Target: mean nearest-neighbour distance of Ca (fcc) equal to 3.8608 Å (tolerance 0.0030 Å). Varied: shear strain between [001] and [110]. Method: PET-OMat-S, UPET. The permitted settings are 0, +1.5, +3 and +4.5 %. No other values can be requested.

The first run, at +4.5 %, gives 3.8415 Å. Result of the first run, at an extreme setting: too low. Settings on one side are therefore excluded, and +3 % is run next. It gives 3.8620 Å. That lies within the tolerance, so no further runs are made. Interpolation between runs places exactly 3.8608 Å at about +3.09 %.